Goal: a volume per atom of 12.2 Å³ for SnO2 (P4_2/mnm), within 0.1 Å³, by tuning the biaxial strain in the (001) plane. Calculations: MACE-MPA-0 in MACE 0.3.16. The settings open to me are -2, -1, 0, +1 and +2 %, and nothing else.

Run 1 at +1 %: 12.7 Å³. Result is too high. From physics, stretching a crystal usually gives it more volume. Next I ran 0 %, and it gave 12.5 Å³.

Right direction, not far enough. Next is -1 %, further on, which gives 12.4 Å³. The linear estimate from the last two runs is about -3.0 %. I used -2 %, the closest setting, and got 12.2 Å³. This is within tolerance, so the search ends after four runs.